This section follows a search for the strain along [100] under uniaxial stress that gives NbW3SeS7 (Cm) a density of 7.79 g/cm³, within 0.01 g/cm³, the density being calculated with GFN1-xTB in tblite. Runs are possible at no settings other than -2, -1, 0, +1 and +2 %, so the question can be answered only to within the spacing of this set.

Starting at -1 %, one obtains 7.75 g/cm³.

It is known that stretching a crystal usually lowers its density. With the current value too low, this fixes the side on which the search must continue, and the run with -2 % returned 7.79 g/cm³. The value is within the tolerance, so the search stops at this point.